Identifying a crystal with a specified effective electron mass among crystals of space group P4/mmm

Among 14 crystals of space group P4/mmm, we searched for one with an effective electron mass of 0.290 mₑ to within 0.020 mₑ. Each candidate was calculated in turn with r2SCAN as implemented in VASP. The following table reports, for each candidate, the band gap obtained in earlier calculations.

```
candidate   band gap (eV)
Ba2SrZr3O9           3.74
LuAl2BiO6            3.41
SrCaTi2O6            2.30
Ba2SrHf3O9           4.21
ZrTi2Ge3O9           1.14
KHf2BiO6             2.67
Sr3HfTi2O9           2.23
CsCdIBr2             0.86
CaMgS2               2.78
HfSnSO2              0.92
KN3                  4.05
Cs2MgPbBr6           2.47
BaCaZr2O6            3.80
LaTaPb2O6            0.34
```

The search is guided by a trend seen in earlier results for crystals of space group P4/mmm. In these, a larger band gap is mostly accompanied by a larger effective electron mass.

For the first candidate, BaCaZr2O6, the effective electron mass came out as 0.521 mₑ. The last result exceeded the target. We therefore moved to a smaller band gap and calculated Sr3HfTi2O9 (2.23 eV), obtaining 0.677 mₑ. Contrary to the rule of thumb, Sr3HfTi2O9 moved the result away from the target. Factors other than the band gap must also play a part. Since the value was above the target, we chose a crystal with a smaller band gap. The choice was LaTaPb2O6, at 0.34 eV, which gave 0.280 mₑ. It is therefore the crystal that was looked for. The search required three runs.